**Looking among crystals of space group P3m1 that contain nitrogen for a given elastic constant C44**

I go through 10 crystals of space group P3m1 that contain nitrogen one by one, calculating the elastic constant C44 with PET-OMat-S in UPET, until one is within 5 GPa of 120 GPa.

From earlier calculations I already have the formation energy of each candidate:

```
candidate,formation energy (eV/atom)
TiTa2WC2N2,-0.589
ZrTiWN3,-1.151
HfTaNbN3,-1.228
NbW3CN3,-0.403
Y2AlInN4,-1.003
Hf8Al2C3N3,-1.194
RuW3N4,-0.055
AlInB2N4,-0.385
TiTaNbN3,-1.220
TiTaNb4N6,-1.059
```

I go by a trend from earlier results for crystals of space group P3m1 that contain nitrogen: the ones with a higher formation energy mostly have a lower elastic constant C44.

For ZrTiWN3, the first candidate, the elastic constant C44 is 173 GPa. Since the value is too high, I pick TiTa2WC2N2, whose formation energy is higher at -0.589 eV/atom. Result: 158 GPa. Too high. I switch to a higher formation energy, choosing AlInB2N4 at -0.385 eV/atom: 71 GPa. The linear estimate from the last two results is a formation energy of roughly -0.500 eV/atom. The closest remaining candidate is NbW3CN3, at -0.403 eV/atom. Result: 117 GPa. That is the one. I stop here.